Here, vdW-DF3-opt1 calculations in Quantum ESPRESSO locate the pressure that gives SiH9C3Cl (P2_1/m) a band gap of 6.01 eV to within 0.02 eV. Before these calculations, a relaxation with HSE06+D3 fixed the crystal structures. Runs are possible at 0, 0.5, 1 and 1.5 GPa only.

The initial setting is 0 GPa, and the result is 5.69 eV.

The first result, from a setting at the end of the range, lies below the target. The remaining settings all lie on one side, and the search picks 0.5 GPa from them. This run returns 5.81 eV.

By a linear estimate from the last two runs, the target lies at about 1.33 GPa. At the nearest setting, 1.5 GPa, the result is 6.00 eV.

The value falls within the tolerance of the target, which ends the search.